Target minimum direct gap for W3Se5S (single layer): a search over the biaxial strain in its plane

This section describes how I searched for the biaxial strain in its plane at which the minimum direct gap of W3Se5S (single layer) equals 1.781 eV within 0.010 eV, with calculations at the GFN1-xTB level in tblite. Only 0, +0.5, +1 and +2 % can be used as settings.

I started at 0 %, which gives 2.069 eV. First run: an extreme setting, and the value is too high. There is nothing further out in that direction, so the search moves the other way. +1 % gives 1.918 eV. A linear estimate from the last two points gives about +1.91 %, so I chose the nearest available setting, +2 %. This yields 1.776 eV. That is close enough to the target of 1.781 eV, and no further runs were needed.